Which of 9 crystals that contain gallium has a maximum zone-centre phonon frequency without LO shift of 432 cm⁻¹ within 20 cm⁻¹? The maximum zone-centre phonon frequency without LO shift is calculated with PBEsol in VASP 6.6.1, one candidate at a time. Earlier calculations give the following values of mean nearest-neighbour distance for the candidates.

```
candidate,structure,mean nearest-neighbour distance (Å)
Ga3In2As5,C2,2.49
GaIn4As4P,R3m,2.55
GaInAsN,Pmm2,2.17
GaIn2SbAs2,Imm2,2.55
ScGaCu2O4,C2/m,1.88
YAl2GaN4,Pm,1.93
Ga2CuPt,P4/mmm,2.64
YGaAu,P6_3/mmc,2.76
AlGaCu,half-Heusler,2.47
```

The choice uses the trend found earlier for crystals that contain gallium: a larger mean nearest-neighbour distance mostly comes with a lower maximum zone-centre phonon frequency without LO shift.

For the first candidate, Ga3In2As5, the maximum zone-centre phonon frequency without LO shift is 247 cm⁻¹.

A smaller mean nearest-neighbour distance should raise the result, so GaInAsN (2.17 Å) is calculated next, giving 443 cm⁻¹.

This crystal matches the target of 432 cm⁻¹ within tolerance and is the one sought, found after two runs.